PBE calculations in VASP are run one candidate at a time to find which of 14 zinc vacancies has a defect formation energy of 3.5 eV, within 0.1 eV. Each candidate's outward shift of the neighbours, known from earlier calculations, is given in the following table.

| candidate | crystal structure | defect | mean outward shift of neighbours (Å) |
|---|---|---|---|
| Zn5Se2S3 | Cm | Zn vacancy (site 5 of 5), cell of 29 atoms | 0.02 |
| Mg3Zn4O7 | R3m | Zn vacancy (site 2 of 4), cell of 41 atoms | 0.25 |
| Mg2Zn5O7 | R3m | Zn vacancy (site 1 of 5), cell of 41 atoms | 0.26 |
| ZnBeO2 | P3m1 | Zn vacancy, cell of 35 atoms | 0.01 |
| MgZn4O5 | Cm | Zn vacancy (site 4 of 4), cell of 29 atoms | 0.22 |
| ZnSiO3 | Imm2 | Zn vacancy, cell of 29 atoms | 0.10 |
| LiZn2Ru | Heusler | Zn vacancy, cell of 31 atoms | −0.09 |
| Zn4TeSe3 | P-43m | Zn vacancy, cell of 31 atoms | −0.12 |
| ZnNi | P4/mmm | Zn vacancy, +3% biaxial strain in the (001) plane, cell of 31 atoms | −0.03 |
| Zn2SeS | P-4m2 | Zn vacancy, cell of 31 atoms | −0.07 |
| ZnSe | I-4m2 | Zn vacancy, −1% biaxial strain in the (001) plane, cell of 31 atoms | −0.13 |
| ZnO | P4_2/mnm | Zn vacancy, cell of 31 atoms | 0.23 |
| MgZn3Cd2O6 | P3m1 | Zn vacancy (site 3 of 3), cell of 35 atoms | 0.52 |
| Zn5SeS4 | I-4 | Zn vacancy (next to 3 S and 1 Se), cell of 29 atoms | −0.06 |

Earlier results for zinc vacancies show that those with a larger outward shift of the neighbours mostly have a higher defect formation energy, and this guides the choice. Starting with the Zn vacancy in ZnO, the defect formation energy comes out as 5.2 eV. The Zn vacancy in ZnBeO2 follows, as its outward shift of the neighbours of 0.01 Å is smaller and the last result was too high. The result is 4.7 eV. Since the result is too high, the Zn vacancy in Zn4TeSe3 is chosen for its smaller outward shift of the neighbours (−0.12 Å). It gives 2.8 eV. A straight line through the last two results puts the target at an outward shift of the neighbours of about −0.07 Å. Of those left, the Zn vacancy in Zn2SeS comes nearest (−0.07 Å), and it gives 3.5 eV. Here the result falls within the tolerance, identifying this crystal as the one looked for.